Finding a crystal with a set formation energy among crystals that contain calcium

Task: among 9 crystals that contain calcium, find one with a formation energy of -1.6095 eV/atom ± 0.0700 eV/atom. Each candidate is calculated separately with PBEsol in the unnamed plane-wave code. Previous calculations provide the volume per atom for each candidate, shown in the table.

```
candidate       structure  volume per atom (Å³)
Sr2CaGa3Si3H3          R3                  17.5
SrCaRuO4             I4mm                  12.8
Ba2CaPb3O9          P-3m1                  15.4
CaZrAl2O6          P4/mmm                   9.7
CaZn5CdCo5           P3m1                  14.3
CaSn3          Cu3Au type                  25.8
CaBeO4             P2_1/c                   9.3
CaNiGe             P4/nmm                  18.7
CaCu2Sn2             Cmcm                  20.9
```

Among crystals that contain calcium, a larger volume per atom has mostly gone with a higher formation energy in earlier results, and the search uses this. The first candidate is CaNiGe, with a formation energy of -0.5837 eV/atom. Since that is too high, SrCaRuO4, with a smaller volume per atom of 12.8 Å³, is next. Result: -2.1783 eV/atom. A straight line through the last two results puts the target at a volume per atom of about 14.9 Å³. Nearest among the rest is Ba2CaPb3O9 (15.4 Å³), which gives -1.6672 eV/atom. The crystal fits the target -1.6095 eV/atom. The search is finished.